Selecting among crystals of space group P4/m by their degree of spin polarisation near the Fermi level

The aim is to find, among 9 crystals of space group P4/m, a crystal whose degree of spin polarisation near the Fermi level is 25.56 % to within 2.00 %. Candidates were calculated one after another using PBE in VASP.

The table below gives, for each candidate, the volume per atom obtained in earlier calculations.

\begin{tabular}{lr}
\hline
candidate & volume per atom (Å³) \\
\hline
MnCr4FeB4 & 8.799 \\
Fe5CoRh4 & 13.169 \\
Fe5NiRh4 & 13.204 \\
MnFeW4B4 & 10.561 \\
Al5Co4Ni & 11.722 \\
Fe5Rh4Ir & 13.626 \\
MnFeMo4B4 & 10.532 \\
Fe5CuRh4 & 13.316 \\
FeCoMo4B4 & 10.436 \\
\hline
\end{tabular}

The selection is guided by earlier results for crystals of space group P4/m: in these, a larger volume per atom mostly goes with a higher degree of spin polarisation near the Fermi level.

The search begins with MnFeW4B4, which gives 19.43 %.

The value lies below the target. Al5Co4Ni, whose volume per atom is larger at 11.722 Å³, is therefore calculated next and gives 26.58 %.

This is the crystal that was looked for, and the search concludes after two runs.